# Finding the pressure that gives La2SO2 (P-3m1) a target maximum zone-centre phonon frequency without LO shift

At which pressure does the maximum zone-centre phonon frequency without LO shift of La2SO2 (P-3m1) come to 410 cm⁻¹, within 1 cm⁻¹? Calculations with PBEsol in Quantum ESPRESSO 7.5 answer this. Results are available for 0, 2, 4, 6 and 8 GPa, and nowhere in between.

The search opens with a run at 0 GPa, which gives 404 cm⁻¹. With the first run at an extreme setting and a result below the target, there is no room to go further out. The search continues with 4 GPa and obtains 414 cm⁻¹. The last two runs, joined by a straight line, point to about 2.4 GPa. The nearest setting available is 2 GPa, and it gives 409 cm⁻¹. Since this lies within the tolerance of the target, no further runs are needed.